Finding the strain along [1-100] under uniaxial stress that gives BN (wurtzite) a chosen volume per atom

We want the strain along [1-100] under uniaxial stress at which BN (wurtzite) has a volume per atom of 6.014 Å³, give or take 0.007 Å³, and find it with PBE in Quantum ESPRESSO 7.5. Any answer must be taken from the settings that can actually be run, which are -1, 0, +1 and +2 %.

We start at 0 %, which gives 5.967 Å³. The value so far is too low. Since stretching a crystal usually gives it more volume, the next run moves to +1 %, which gives 6.016 Å³. The result lies within the tolerance, which ends the search after two runs.